For Ti6GaBSb (P-6), we search for the pressure that gives a mean nearest-neighbour distance of 2.477 Å, within 0.004 Å, using PBE as implemented in VASP. We compute this quantity only at 0, 4, 8, 12 and 16 GPa.

At 0 GPa, the calculation yields 2.546 Å.

So far the value is too high. The known trend that pressure usually brings the atoms closer together points toward 4 GPa, and the run there produces 2.526 Å.

Drawing a straight line through the two latest results places the target at about 13.8 GPa. At the nearest setting, 12 GPa, we find 2.490 Å.

From a linear estimate, the target lies at about 14.9 GPa. The nearest setting we can use is 16 GPa, and it yields 2.474 Å.

With this value inside the tolerance around the target of 2.477 Å, the search concludes.